## Search among crystals of space group P4/mmm for a target effective electron mass

The aim is to find, among 11 crystals of space group P4/mmm, a crystal whose effective electron mass is 0.501 mₑ within 0.020 mₑ. Each candidate is calculated in turn with PBEsol in GPAW.

We list the band gap of the candidates in the table below. The values are taken from earlier calculations.

| candidate | band gap (eV) |
|---|---|
| LiTlI2 | 1.43 |
| Rb2SnPbF6 | 1.87 |
| KBaI2Br | 3.21 |
| BaSrTi2O6 | 1.80 |
| NaAgBr2 | 0.79 |
| Ca2ZrSnO6 | 2.86 |
| BaTiSO2 | 0.50 |
| K2CdPbCl6 | 0.81 |
| Cs2LiBiBr6 | 0.64 |
| CsCdBr2Cl | 0.90 |
| NaLaTiSnO6 | 1.95 |

Among crystals of space group P4/mmm, a larger band gap mostly goes with a larger effective electron mass. This is known from earlier results. We use it to choose the next candidate.

Starting with BaSrTi2O6, the result is 0.553 mₑ. Since the value is too high, LiTlI2 is taken next for its smaller band gap of 1.43 eV. The result is 0.490 mₑ. This value is within the tolerance. The search ends with this crystal, after two runs.